Target: a shear modulus of 23.8 GPa within 3.0 GPa. Candidates: 9 crystals that contain tin. Calculations: SevenNet-l3i5+D3(BJ), SevenNet 0.13.0, one at a time.

The table lists the formation energy of each candidate as obtained in earlier calculations.

| candidate | structure | formation energy (eV/atom) |
|---|---|---|
| Ba3Hf2SnO9 | P-3m1 | -3.1066 |
| MgSnO2 | I4mm | -1.8513 |
| BaSr3Sn4O8 | P1 | -2.1054 |
| GeSnSe2S2 | P1 | -0.3253 |
| NaLaSn2O6 | P4/mmm | -2.1851 |
| GeSnBi2O7 | Imma | -1.5607 |
| Ca4Hf3SnO12 | P-1 | -3.2233 |
| MgSn3O4 | Pmm2 | -1.5812 |
| Hf2GeSnO8 | Immm | -2.6284 |

Among crystals that contain tin, a higher formation energy has mostly gone with a lower shear modulus in earlier results. The choice of candidate follows this trend.

First, Ca4Hf3SnO12. Result: 88.0 GPa.

The result exceeds the target. Next: MgSn3O4, whose formation energy is higher (-1.5812 eV/atom). Result: 20.4 GPa.

Below the target, so the choice moves to a lower formation energy. MgSnO2 (-1.8513 eV/atom) gives 21.3 GPa.

The result matches the target 23.8 GPa, so this is the crystal looked for. The search stops after three runs.